Which of 11 crystals that contain silicon has a minimum direct gap of 3.95 eV, within 0.10 eV? The minimum direct gap is calculated with PBE+D3 in GPAW 26.7.0, one candidate at a time. The crystal structures had been relaxed with PBEsol before these calculations.

Below, the known mean atomic mass is given for each candidate.

```
candidate	structure	mean atomic mass (u)
SiGeSn2O8	P3	38.8
ZnSiN2	P3m1	30.4
ZnSiN2	Pna2_1	30.4
SnSiO4	C2	35.1
SiGeSn2O8	C2	38.8
Si3SnO8	C2	27.6
Si3CO8	C2	18.7
Si3GeO8	C2/m	23.7
In2SiGeO7	Cm	40.2
SiO2	P2_13	20.0
Si2GeO6	C222	25.0
```

Earlier results for crystals that contain silicon show that those with a higher mean atomic mass mostly have a smaller minimum direct gap, and this guides the choice.

1. The search begins with SiO2, which gives 6.10 eV.
2. Since the result is too high, ZnSiN2 (P3m1) is chosen for its higher mean atomic mass (30.4 u). It gives 0.77 eV.
3. The last two results, joined by a straight line, suggest a mean atomic mass near 24.2 u. Next is Si3GeO8 (23.7 u), the closest remaining, with 3.92 eV.

This matches the target of 3.95 eV within the tolerance, and after three runs the crystal sought has been found.